The question here is which biaxial strain in the (10-10) plane brings the density of Co5CuAg6 (P3m1) to 9.901 g/cm³, within 0.020 g/cm³. I ran EAM in LAMMPS 22 Jul 2025 to find it. The available runs cover -3.6, -2.4, -1.2 and 0 % and nothing in between.

The first run, at −3.6 %, gives 10.000 g/cm³.

With the value too high, I used what is known from physics: stretching a crystal usually lowers its density. That pointed me to −1.2 %, and the run gave 9.792 g/cm³.

From a straight line through the last two runs I expect the target near −2.5 %, so I go to −2.4 %, the closest available. The result is 9.900 g/cm³.

This lies close enough to the target of 9.901 g/cm³, and I stopped after three runs.

For reference, here are all the runs from this entry, in the order they were made.

```
strain (%)  density (g/cm³)
−3.6                 10.000
−1.2                  9.792
−2.4                  9.900
```